## Screening sheets that contain iodine for a target ionisation energy

Using PBEsol in VASP 6.6.1, candidates from 9 sheets that contain iodine are calculated one after another until one has an ionisation energy of 6.112 eV, within 0.070 eV. Earlier calculations give the following band gap for the candidates.

| candidate | band gap (eV) |
|---|---|
| CaI2 | 3.7 |
| CuI | 2.1 |
| GePb3I8 | 2.2 |
| CaHI | 3.8 |
| MgCdICl3 | 3.2 |
| SnPbI2Br2 | 1.9 |
| BaIF | 4.2 |
| ZnSnI2Br4 | 1.6 |
| CuTe2I | 1.0 |

Earlier results for sheets that contain iodine show that those with a larger band gap mostly have a higher ionisation energy. This guides the choice here.

1. The search starts with CuI, which gives 4.688 eV.
2. The result falls short, so the search moves to a larger band gap: BaIF (4.2 eV) yields 6.844 eV.
3. On a straight line through the last two points, the target lies near a band gap of 3.5 eV. CaI2 (3.7 eV) is nearest and yields 6.665 eV.
4. A linear estimate gives a band gap of about 2.2 eV. The closest remaining candidate is GePb3I8, at 2.2 eV, with 6.143 eV.

This is the crystal that was sought, and the search ends.